# Which of the crystals that contain manganese has the volume per atom we need

Out of 10 crystals that contain manganese, we want the one with a volume per atom of 11.7 Å³ within 0.3 Å³. The volume per atom comes from PBE+U calculations in VASP 6.6.1, done candidate by candidate.

We have the mean atomic mass for all candidates in hand. Here it is.

```
candidate    structure  mean atomic mass (u)
Na3MnFe3O8        R-3m                    28
Ba4MnFeO6           Cc                    63
Mn2Tl3F7        I4/mmm                    71
Rb2MnPd3O6        R-3m                    53
Li5MnCo4O10       C2/m                    24
TiMn3Fe2O8        C2/m                    32
NaMnNO4           Pnma                    22
Rb2K2Mn3O6        C2/m                    39
SrSm2MnO5       P4/mbm                    58
NaMn7O12          Im-3                    30
```

For crystals that contain manganese, earlier results show a volume per atom that is mostly larger where the mean atomic mass is higher. We let this guide which candidate to try. Our first calculation is for Ba4MnFeO6: 18.2 Å³. To bring the value down we choose a lower mean atomic mass: TiMn3Fe2O8 has 32 u and gives 11.7 Å³. This is within the tolerance, so the search ends with this crystal after two runs.